Among 13 aluminium-doped crystals that contain nitrogen, one with a change in volume per atom of -1.5 % is sought. The tolerance is 0.1 %. Calculations run one by one with the unnamed code and r2SCAN. Each candidate has a distance to the site's neighbours from earlier calculations. These values are collected in the table.

| candidate | crystal structure | defect | mean distance to neighbours (Å) |
|---|---|---|---|
| WN | WC type | Al-doped, cell of 36 atoms | 2.1277 |
| Ga3InN4 | P6_3mc | Al-doped, cell of 32 atoms | 1.9096 |
| LiGe2N3 | Cmc2_1 | Al-doped, cell of 36 atoms | 1.8635 |
| Sc3InN4 | C2/m | Al-doped, cell of 48 atoms | 2.1684 |
| GaN | zinc blende | Al-doped, cell of 32 atoms | 1.8941 |
| ZnSiN2 | I-42d | Al-doped, cell of 32 atoms | 1.9445 |
| Si3Ge3N8 | Imm2 | Al-doped, cell of 28 atoms | 1.8723 |
| Ti2GaN | P6_3/mmc | Al-doped, cell of 32 atoms | 2.8908 |
| CuCSN | R3m | Al-doped, cell of 52 atoms | 1.7225 |
| Si5GeN8 | I-4 | Al-doped, cell of 56 atoms | 1.8730 |
| CrMo3N4 | P-3m1 | Al-doped, cell of 32 atoms | 2.0370 |
| CsCSN | Pnma | Al-doped, cell of 32 atoms | 1.7908 |
| Zn3N2 | Ia-3 | Al-doped, cell of 40 atoms | 1.9220 |

For aluminium-doped crystals that contain nitrogen, the distance to the site's neighbours and the change in volume per atom tend to move in opposite directions. A larger distance to the site's neighbours usually means a smaller change in volume per atom. The search uses this pattern. The first candidate is Al-doped GaN. Its change in volume per atom comes out as -0.5 %. This is above the target. The next candidate should have a larger distance to the site's neighbours. The choice is Al-doped Sc3InN4 (2.1684 Å), which gives -1.5 %. This is the crystal sought. The search stops after two runs.